Biaxial strain in the (0001) plane as a handle on the volume per atom of MgZn3S4 (P3m1)

Which biaxial strain in the (0001) plane gives MgZn3S4 (P3m1) a volume per atom of 21.358 Å³, within 0.040 Å³? Calculations with PET-OMat-S in UPET will tell us. Here the choice is fixed in advance: a run is possible at -1.5, -0.75, 0, +0.75 and +1.5 % and at no other setting.

Our first run is at 0 %, and it returns 20.912 Å³. So far the result is too low. We know that stretching a crystal usually gives it more volume. That points us to +0.75 %, which comes out at 21.125 Å³. If the change were linear, the target would be at about +1.57 %. Nearest to that is +1.5 %, and the run there gives 21.343 Å³. That is within the tolerance, so we stop.